Among 12 films with (100) faces that contain antimony, which one reaches a work function of 2.83 eV within 0.08 eV? PBE calculations in VASP test one candidate at a time.

Each candidate's mean nearest-neighbour distance, as found in earlier calculations, appears in the table below.

| candidate | crystal structure | film | mean nearest-neighbour distance (Å) |
|---|---|---|---|
| Al2Ga3Sb2As3(100) | I-4m2 | 6.3 Å | 2.530 |
| La2Sb(100) | I4/mmm | 9.3 Å | 3.268 |
| Cu2Sb(100) | P4/nmm | 4.0 Å | 2.524 |
| AlSb(100) | I-4m2 | 5.5 Å | 2.910 |
| NiSb2(100) | Pnnm | 5.2 Å | 2.454 |
| Ge2SnSb3(100) | – | 9 Å, Ge at the surface | 2.997 |
| MgAgSb(100) | P4/nmm | 6.7 Å | 2.761 |
| LaSbTe(100) | P4/nmm | 11.1 Å | 3.147 |
| LaAlNiSb(100) | Pmn2_1 | 4.2 Å | 2.523 |
| SrCu2Sb2(100) | P4/nmm | 4.6 Å | 2.701 |
| La4BiSb(100) | I4mm | 9.4 Å | 3.294 |
| Ba2Sb(100) | I4/mmm | 7.9 Å | 3.560 |

Among films with (100) faces that contain antimony, a larger mean nearest-neighbour distance has mostly gone with a smaller work function in earlier results, and the search uses this as a guide.

1. The calculation for Ge2SnSb3(100) comes first and yields 4.38 eV.
2. This is too high, so the next candidate has a larger mean nearest-neighbour distance: Ba2Sb(100), at 3.560 Å. It gives 2.59 eV.
3. Too low, so the search moves to a smaller mean nearest-neighbour distance. The choice is La4BiSb(100), with 3.294 Å, which gives 2.84 eV.

The result lies within the tolerance, so this crystal is the one sought. The search took three runs.